Which strain along [11-20] under uniaxial stress gives Si (P6_3/mmc) the volume per atom we want?

At which strain along [11-20] under uniaxial stress does the volume per atom of Si (P6_3/mmc) reach 20.106 Å³, within 0.009 Å³? I answer this with modified Tersoff calculations in LAMMPS 22 Jul 2025. For this exercise, runs are possible at 0, +0.5, +1 and +1.5 % only.

The first calculation is at 0 %. It gives 20.052 Å³. The value so far is too low. Since stretching a crystal usually gives it more volume, I know which side to search on, and I try +1 % next. It gives 20.174 Å³. A straight line through the last two runs reaches the target at about +0.44 %. The nearest setting available is +0.5 %, and it gives 20.112 Å³. This meets the target of 20.106 Å³ within the tolerance, and the search stops.